Which biaxial strain in the (001) plane brings the in-plane stress of Ga2O3 (C2/m) to -3.0 GPa, within 0.7 GPa, was established by successive PBE calculations with SIESTA. Calculations are available only at -2.4, -1.2, +1.2 and +2.4 %, so the search is confined to these settings.

The first calculation, at -2.4 %, gives -6.7 GPa. Because more stretching needs more tensile stress, a result that is too low points to the side of the range where +1.2 % lies, and the run at that setting gave 3.5 GPa. From the last two runs, a linear estimate puts the target at roughly -1.1 %. The closest setting that can be used is -1.2 %, where the value is -3.4 GPa. This is close enough to the target of -3.0 GPa, and the search ended after three runs.